To find the strain along [100] under uniaxial stress at which Ga4In4SbAs7 (Amm2) had a volume per atom of 26.028 Å³, within 0.020 Å³, a series of PBEsol calculations was run in VASP 6.6.1. Runs could be performed only at -2.4, -1.6, -0.8 and 0 %.

At 0 %, the first run gave 26.117 Å³. The result up to this point had been too high. As stretching a crystal usually gives it more volume, -0.8 % lay on the side that should correct this, and it gave 26.025 Å³. That value was close enough to 26.028 Å³, and no further runs were made. In total the search took two runs. By interpolation between the runs, the value of exactly 26.028 Å³ would have been obtained at about -0.774 %.